## Searching crystals that contain phosphorus for a given mean nearest-neighbour distance

The task is to find, among 12 crystals that contain phosphorus, a crystal with a mean nearest-neighbour distance of 2.611 Å within 0.020 Å. We use PBE+D3 in CP2K and treat the candidates one by one.

For every candidate the mean atomic mass is already known. The table gives it.

| candidate | mean atomic mass (u) |
|---|---|
| Al2InAsP2 (Cm) | 51 |
| BP (rock salt) | 21 |
| InP (R-3m) | 73 |
| In3As2P (Imm2) | 88 |
| Ga2InP3 (P3m1) | 58 |
| Al2In4AsP5 (Pm) | 62 |
| Ga2In2SbP3 (Cmm2) | 73 |
| Al2PN (R3m) | 25 |
| MgSiP2 (I-42d) | 29 |
| La5PN4 (C2/m) | 78 |
| Ga6InSb5P2 (R3m) | 86 |
| Ga2InSbP2 (P3m1) | 73 |

Earlier results for crystals that contain phosphorus show that those with a higher mean atomic mass mostly have a larger mean nearest-neighbour distance. This guides the choice of candidates. A first calculation, for Ga6InSb5P2, returns 2.576 Å. This result is too low, so we turn to a crystal with a higher mean atomic mass: In3As2P, whose mean atomic mass is 88 u. It gives 2.605 Å. This is the crystal the search looks for, and the search ends after two runs.